# Searching crystals of two elements for a target minimum direct gap

I searched 11 crystals of two elements for a minimum direct gap of 0.568 eV, allowing 0.060 eV either way, calculating one candidate at a time with r2SCAN+D3(BJ) in VASP 6.6.1. I took the crystal structures as relaxed with PBE+D3(BJ) and did not relax them again. The mean atomic mass of each candidate was already known. I list it below.

| candidate | mean atomic mass (u) |
|---|---|
| InS (C2/m) | 73 |
| As2Te3 (C2/m) | 107 |
| P2Te3 (Pnma) | 89 |
| ZnSe (zinc blende) | 72 |
| Sb2Se3 (C2/m) | 96 |
| InSe (P-6m2) | 97 |
| InS (P-6m2) | 73 |
| InTe (C2/m) | 121 |
| InSe (C2/m) | 97 |
| GeS2 (I-42d) | 46 |
| Bi2Te3 (R-3m) | 160 |

In my earlier results for crystals of two elements, those with a higher mean atomic mass mostly have a smaller minimum direct gap. I used this to guide the choice, but only within crystals of two elements.

First I calculated Bi2Te3 and got 0.473 eV.

Too low. I picked InTe next, with a lower mean atomic mass of 121 u, and obtained 0.467 eV.

With InTe the value moved away from the target, which the rule of thumb did not predict. The mean atomic mass is not the whole story, and I continued. To bring the value up, I turned to a crystal with a lower mean atomic mass. That was As2Te3, at 107 u, which gave 0.569 eV.

The value is close enough to 0.568 eV, so this crystal is the one I wanted, found after three runs.